Determining the pressure that yields a target density in HfNiSi (half-Heusler)

For HfNiSi (half-Heusler), the pressure is to be found at which the density equals 9.455 g/cm³ within 0.020 g/cm³. To this end, a series of calculations is performed in GPAW with r2SCAN. Runs were possible at 0, 2, 4 and 8 GPa only, and the discussion below is confined to these settings.

A first run is made at 0 GPa, yielding 9.229 g/cm³. At 2 GPa, the calculation gives 9.337 g/cm³. This setting was selected because the preceding value was too low and because pressure raises the density. From the last two runs, a linear estimate gives about 4.2 GPa. Of the available settings, 4 GPa lies closest, and it yields 9.441 g/cm³. The result agrees with the target of 9.455 g/cm³ to within the tolerance, so no further runs are required.